Searching crystals of space group P-43m for a desired maximum zone-centre phonon frequency without LO shift

Using PBEsol in Quantum ESPRESSO, we went through 10 crystals of space group P-43m one candidate at a time, looking for one with a maximum zone-centre phonon frequency without LO shift of 261 cm⁻¹, within 20 cm⁻¹.

The mean atomic mass of each candidate is already available, as the following table shows.

```
candidate,mean atomic mass (u)
Cu4SO,50
LiPF4,19
GaIn3Sb4,113
Hf3SnO8,65
SiC7,14
GaAl3As4,56
K4SnS4,45
Cs4TiSe4,99
VCu3S4,46
KSrIn3P4,66
```

Earlier work on crystals of space group P-43m shows that their mean atomic mass and maximum zone-centre phonon frequency without LO shift mostly move in opposite directions: a higher mean atomic mass tends to mean a lower maximum zone-centre phonon frequency without LO shift. This informs our choice.

We begin with Cu4SO, whose maximum zone-centre phonon frequency without LO shift comes out at 612 cm⁻¹. The result exceeds the target, which points to a higher mean atomic mass. We therefore take Cs4TiSe4 (99 u) and obtain 329 cm⁻¹. Drawing a straight line through the last two points, we expect the target at a mean atomic mass of roughly 111 u. GaIn3Sb4, at 113 u, is the nearest of those remaining and gives 192 cm⁻¹. At this point the search ends without a match. Going by the results so far and the rule that guided the search, the crystal we are looking for should have a mean atomic mass between 99 u and 113 u, yet none of the untried candidates falls in that range. The closest we came was Cs4TiSe4, with 329 cm⁻¹.